This search asks at which biaxial strain in the (11-20) plane the density of Hf2TiCN2 (P3m1) reaches 10.742 g/cm³, within 0.010 g/cm³. SevenNet-l3i5 calculations in SevenNet answer it. The data set contains runs at -0.5, 0, +0.5 and +1 % only.

The search begins at 0 %, which gives 10.834 g/cm³. Because the value is too high and stretching a crystal usually lowers its density, the search chooses +1 % next. That run returns 10.700 g/cm³.

A straight line through the two latest runs hits the target at roughly +0.69 %. At +0.5 %, the nearest available setting, the result is 10.767 g/cm³. Between +0.5 % and +1 % the result passes the target of 10.742 g/cm³, but both values stay outside the tolerance and no further setting is available. The best result is 10.767 g/cm³, at +0.5 %. A straight line through the two results reaches the target at about +0.69 %.